# A search of crystals that contain potassium for a specified maximum zone-centre phonon frequency without LO shift

We sought, among 13 crystals that contain potassium, a crystal with a maximum zone-centre phonon frequency without LO shift of 802.4 cm⁻¹ to within 30.0 cm⁻¹. Candidates were calculated one after another with MACE-MPA-0 using MACE 0.3.16. For each candidate, the volume per atom is already available from earlier calculations and is given in the table below.

```
candidate,volume per atom (Å³)
KNb2BiO6 (Pmm2),13.90
KLiSn4Br10 (I422),32.84
KAs2 (cubic Laves),24.22
K2ReBr3Cl3 (R3m),31.63
KGaSeO (Pmm2),22.61
K2NbSbO6 (P4/mmm),13.16
KTaBi2O6 (P4mm),15.60
K2HfRuO6 (Fm-3m),13.11
KCuHgI4 (P222),47.47
KYTi2O6 (P4/mmm),11.84
KLuHf2O6 (Pmm2),14.08
K2TaNbSe6 (Pmm2),29.15
KNb2AlO6 (P4/mmm),13.34
```

The choice of candidates was guided by earlier results for crystals that contain potassium, in which a larger volume per atom mostly goes with a lower maximum zone-centre phonon frequency without LO shift.

For KGaSeO, the first candidate, the calculation yields 438.2 cm⁻¹. As the result falls short of the target, we turned to a crystal with a smaller volume per atom, namely KYTi2O6 (11.84 Å³), which yields 793.1 cm⁻¹. As this value matches the target within the tolerance, the search ends with this crystal, after two runs in total.